We look for the biaxial strain in the (001) plane that gives TaAl3 (I4/mmm) a maximum zone-centre phonon frequency without LO shift of 337.3 cm⁻¹, within 2.0 cm⁻¹, using PBEsol calculations in SIESTA. The settings that can be run are -1, 0, +1 and +2 %, and nothing in between.

At +1 %, the first run gives 352.3 cm⁻¹.

With the result above the target and only one run done, the direction is unclear. A run at +2 % gives 338.3 cm⁻¹.

With this, the result is within the tolerance and we stop after two runs.